We look for the biaxial strain in the (001) plane at which GaP (zinc blende) has a lattice thermal conductivity at 300 K of 110.57 W/(m K), within 0.80 W/(m K), using PBEsol in VASP. We can run the calculations at -0.75, 0, +0.75 and +1.5 %, and at no other settings.

The search begins with a run at 0 %, which gives 105.34 W/(m K). We are below the target and cannot yet tell which way to move, so we run at +1.5 %. The result is 95.39 W/(m K). From the last two runs, a linear estimate places the target at about -0.79 %. At -0.75 %, the nearest available setting, we obtain 110.61 W/(m K). This is within the tolerance, so the search ends here.